In this part we want to find the biaxial strain in the (010) plane at which the in-plane stress of Sc4AlInFe2 (Pmmm) reaches 3.84 GPa, within 0.40 GPa. To answer this we ran calculations with PBE in VASP. Only the settings -2.4, -1.2, +1.2 and +2.4 % were possible for the runs.

At +1.2 %, the result is 2.01 GPa.

Since more stretching needs more tensile stress and our value was too low, it made sense to try +2.4 % next. That run gave 3.84 GPa.

That is within the tolerance, so the search stops here.